## A search among crystals of four elements for a prescribed effective hole mass

Among 10 crystals of four elements, one with an effective hole mass within 0.1 mₑ of 1.2 mₑ is sought. Calculations are performed with PBE in CP2K 2026.2 for a single candidate at a time. Structural relaxation was carried out beforehand with a different method, rVV10. The candidates and their minimum direct gap, as known from earlier calculations, are given in the table below.

| candidate | minimum direct gap (eV) |
|---|---|
| W3MoTeSe7 (Cm) | 1.16 |
| TaSn2BiO6 (Pmm2) | 1.69 |
| Ba2TaBiO6 (Pmm2) | 2.22 |
| WMo3Te4Se4 (Imm2) | 0.97 |
| Ge4SnTe4S (R3m) | 0.52 |
| HfPtPbO4 (I4mm) | 0.67 |
| Ge4PbTe4S (R3m) | 0.62 |
| MgHfGe2O5 (P3m1) | 0.86 |
| TaPb2BiO6 (Pmm2) | 1.61 |
| HfGe3Sn2O9 (P4mm) | 2.07 |

For crystals of four elements, earlier results indicate that the effective hole mass is mostly larger where the minimum direct gap is larger. This trend is used to choose the next candidate.

Starting with Ge4PbTe4S, one obtains an effective hole mass of 0.3 mₑ.

This is too low, so a crystal with a larger minimum direct gap is taken next. The choice is W3MoTeSe7, with a minimum direct gap of 1.16 eV, and it gives 1.0 mₑ.

The value is below the target. A larger minimum direct gap is therefore sought, and TaPb2BiO6 (1.61 eV) is calculated next, giving 1.3 mₑ.

It is thus the crystal that was sought, and the search ends here.